Which of these 10 crystals that contain magnesium has a formation energy of −2.2221 eV/atom? We accept anything within 0.0800 eV/atom and check candidates one by one with PBE calculations in the unnamed plane-wave code.

We start from what earlier calculations tell us about the mean nearest-neighbour distance of each candidate:

| candidate | structure | mean nearest-neighbour distance (Å) |
|---|---|---|
| YMgBiSb | P4/nmm | 3.1071 |
| Mg4SiGeO8 | I-4 | 1.7922 |
| MgZnCd4O6 | P3m1 | 2.1015 |
| Mg2TeSe | P-6m2 | 2.8552 |
| Mg3CdO4 | P3m1 | 2.0127 |
| Mg3Zn3Al3GaO12 | Cm | 1.9416 |
| MgZn4CoO6 | P3m1 | 1.9930 |
| MgCu5S6 | Cm | 2.2758 |
| Mg2InSn | Cmmm | 3.1972 |
| Na4MgTe2BrCl | I4mm | 2.8186 |

Earlier results give a useful rule for crystals that contain magnesium: where the mean nearest-neighbour distance is larger, the formation energy is mostly higher as well. We let this guide the choice.

Our first choice is Mg2TeSe, and we get −0.9972 eV/atom. Too high. MgZnCd4O6, whose mean nearest-neighbour distance is 2.1015 Å, is smaller in mean nearest-neighbour distance and gives −1.3001 eV/atom. The result exceeds the target, so a smaller mean nearest-neighbour distance is needed. Mg4SiGeO8 has 1.7922 Å and gives −2.5155 eV/atom. Linearly, the last two results point to a mean nearest-neighbour distance near 1.8669 Å. The closest candidate still open is Mg3Zn3Al3GaO12 at 1.9416 Å, which gives −2.2553 eV/atom. This is the one, so we stop the search here.